I searched for the share of Th replaced by La at which the maximum zone-centre vibration frequency of Th2Zn (I4/mcm) is 204 cm⁻¹, give or take 3 cm⁻¹, using r2SCAN in the unnamed plane-wave code. Runs are possible at 0, 25, 50, 75 and 100 % and at no setting in between.

The run at 25 % came first, with 158 cm⁻¹.

Since the value was too low and a single run gives no direction, I tried 0 % next and got 151 cm⁻¹.

The step moved away from the target, so the next run was at 50 %, on the other side, giving 176 cm⁻¹.

The step was in the right direction but too short, so the next run was at 75 %, giving 192 cm⁻¹.

From a linear estimate through the last two runs, the target should be at about 94 %. At 100 %, the nearest available setting, the result was 206 cm⁻¹.

Since that falls inside the tolerance, no further runs were needed. In total it took five runs.

All of the runs above are collected here in the order I ran them.

```json
[
  {"share replaced (%)": 25, "max. vibration at Γ (cm⁻¹)": 158},
  {"share replaced (%)": 0, "max. vibration at Γ (cm⁻¹)": 151},
  {"share replaced (%)": 50, "max. vibration at Γ (cm⁻¹)": 176},
  {"share replaced (%)": 75, "max. vibration at Γ (cm⁻¹)": 192},
  {"share replaced (%)": 100, "max. vibration at Γ (cm⁻¹)": 206}
]
```